We determine the pressure at which SrAs2O6 (P-31m) has a lattice parameter c of 5.32 Å. The tolerance is 0.02 Å. Calculations use PET-OMat-S as implemented in UPET. Calculations are available only at 0, 2, 4 and 8 GPa.

The initial setting is 4 GPa. It yields 5.38 Å. The result to date is too high. The next step follows from the fact that pressure usually shortens the lattice parameters. Setting 8 GPa gives 5.28 Å. The closest result, 5.28 Å, comes from 8 GPa. It still lies outside the tolerance. The target of 5.32 Å lies between the results of the neighbouring settings 4 GPa and 8 GPa. A linear interpolation between them gives about 6.4 GPa. No setting therefore satisfies the target.